Problem: find the strain along [110] under uniaxial stress for which the volume per atom of GeO2 (rutile) equals 9.82 Å³ within a tolerance of 0.01 Å³. Calculations use PET-OMat-S in UPET 0.3.1. Consider only -0.75, 0, +0.75 and +1.5 %, since runs at any other setting are not possible here.

The first run, at 0 %, gives 9.76 Å³.
The value so far is too low. Since stretching a crystal usually gives it more volume, the next setting is +1.5 %. It gives 9.88 Å³.
From the last two runs, a linear estimate gives +0.75 %. The run at the nearest setting, +0.75 %, yields 9.82 Å³.
The value is accepted. In total, three runs were made.